Identifying crystals that contain phosphorus with a target band gap

Among 9 crystals that contain phosphorus, we seek one with a band gap of 0.205 eV to within 0.040 eV, calculating the band gap with PBEsol in SIESTA for one candidate at a time. Prior to these calculations, all structures were relaxed using PBE.

Known values of the mean atomic mass for all candidates are summarised as follows.

| candidate | structure | mean atomic mass (u) |
|---|---|---|
| Hf3P2S3 | P-62m | 86.7 |
| Al2In3As4P | R3m | 72.9 |
| HgSnPN | P3m1 | 91.1 |
| Al3AsP2 | P3m1 | 36.3 |
| Li4Zn4AsP3 | P-43m | 38.1 |
| In2AsP | P3m1 | 83.9 |
| In5AsP4 | Imm2 | 77.3 |
| GaIn2SbP2 | I4mm | 80.5 |
| AlIn5As3P3 | Cm | 76.6 |

In the case of crystals that contain phosphorus, earlier work shows that a higher mean atomic mass is largely associated with a smaller band gap, and the search is steered accordingly.

The search starts with In2AsP, yielding 0.000 eV. The result is below the target, so In5AsP4, with a lower mean atomic mass of 77.3 u, is calculated next and gives 0.228 eV. This crystal therefore meets the criterion of 0.205 eV, and the search concludes after two runs.